### SnSe2 (CdI2 type): adjusting isotropic strain to reach a set shortest interatomic distance

This search aimed to find the isotropic strain that brings the shortest interatomic distance of SnSe2 (CdI2 type) to 2.712 Å, within 0.002 Å. All runs used PBEsol in the unnamed plane-wave code. Runs were only possible at -3, -2.5, -1.5, 0, +0.5, +1, +1.5, +2, +2.5 and +3 %.

The search began at 0 %. The result was 2.704 Å.

Because stretching the lattice lengthens the bonds and the last result was too low, the next setting followed directly: +0.5 %. Its run gave 2.711 Å.

This was within the tolerance, so the search ended after two runs.